## Screening crystals of space group Pm-3n by their lattice parameter a

We have 8 crystals of space group Pm-3n. We want one with a lattice parameter a of 4.73 Å, give or take 0.02 Å. Each candidate is calculated separately with optB86b-vdW in VASP. Here are the candidates with their mean atomic mass. These values are known in advance.

| candidate | mean atomic mass (u) |
|---|---|
| OsMo3 | 119.52 |
| V3Sn | 67.88 |
| LiTa3 | 137.45 |
| V3Ge | 56.36 |
| V3Si | 45.23 |
| V | 50.94 |
| Ta3Au | 184.95 |
| Ta | 180.95 |

Earlier results for crystals of space group Pm-3n show a trend. Those with a higher mean atomic mass mostly have a larger lattice parameter a. We use this to guide our choice.

First we calculate V3Sn. The result is 4.93 Å.

This result is too high. So we pick a crystal with a lower mean atomic mass. We choose V3Si, whose mean atomic mass is 45.23 u. It gives 4.67 Å.

A linear estimate from the last two results places the target near a mean atomic mass of 50.46 u. The closest remaining candidate is V, at 50.94 u, giving 4.75 Å.

This crystal fits. The search is over.